**Finding the share of B replaced by Al that gives BP (zinc blende) a chosen volume per atom**

Task: find the share of B replaced by Al that gives BP (zinc blende) a volume per atom of 14.118 Å³, within 0.400 Å³. The answer comes from PBEsol calculations done in Quantum ESPRESSO. The search is limited to the settings 0, 33.3, 66.7 and 100 %, since runs are possible there and nowhere else.

A first run at 66.7 % gives 17.142 Å³. The value is too high. With only one run the direction is unknown, so the next run is at 33.3 %. It gives 14.135 Å³. That meets the target within the tolerance, so the search finishes with two runs.